The aim is to find, among 14 crystals that contain nickel, one with a shear modulus of 43.36 GPa, within 1.00 GPa. Candidates are calculated one at a time with SevenNet-0 in SevenNet. From earlier calculations, the volume per atom is known for every candidate:

| candidate | volume per atom (Å³) |
|---|---|
| FeCo3Ni3 (R3m) | 10.541 |
| HfNiSi2 (Pmn2_1) | 14.133 |
| VFeCoNi (Pmmm) | 11.268 |
| Ni2Pt12Ru (I4/m) | 14.979 |
| InNi2AuBi (P3m1) | 18.865 |
| Ni2Ru3 (P4/mmm) | 12.773 |
| CaMgNi4O8 (I-4) | 10.980 |
| Mn2Fe4CoNi (Pmmm) | 11.713 |
| NiPdSiGe (P2_1/m) | 14.469 |
| Co2NiPtSi4 (Pm) | 12.716 |
| Ni2W3 (P4/mmm) | 13.987 |
| Al3NiPt (P3m1) | 15.126 |
| ScNi2Ge2 (I4/mmm) | 15.115 |
| Ti4Ni3PtGe4 (P-43m) | 15.932 |

Among crystals that contain nickel, a larger volume per atom has mostly gone with a lower shear modulus in earlier results. The search uses this as a guide.

First, NiPdSiGe is calculated, giving 25.92 GPa. Since the result is too low, Mn2Fe4CoNi is chosen for its smaller volume per atom (11.713 Å³). It gives 53.47 GPa. Using a straight line through the last two results, the target volume per atom is about 12.724 Å³. Among the remaining candidates Co2NiPtSi4 is closest, at 12.716 Å³, and yields 54.63 GPa. Against the rule of thumb, Co2NiPtSi4 lies further from the target, which shows that volume per atom alone does not decide. The search continues. Since the result is too high, HfNiSi2 is chosen for its larger volume per atom (14.133 Å³). It gives 43.24 GPa. This meets the target: HfNiSi2 gives 43.24 GPa, after four runs.